The task is to find the number of layers at which CdCl2 (R-3m) has a band gap of 3.75 eV. A result within 0.02 eV counts. We use vdW-DF-cx in Quantum ESPRESSO. All structures had already been relaxed with r2SCAN+D3(BJ). The calculations here used those structures. We can only run the calculation at a fixed set of settings. These are 1, 2, 3 and 5 layers.

The first run is at 3 layers. It gives 3.67 eV. We are too low, and one point says nothing about the slope. Next we run at 5 layers, and get 3.56 eV. Wrong direction. The next run is on the other side, at 2 layers. There the value is 3.75 eV. This is close enough to the target of 3.75 eV. We stop here.

For reference, the next table repeats each run from the text above, in the sequence in which the runs were carried out.

```
layers	band gap (eV)
3	3.67
5	3.56
2	3.75
```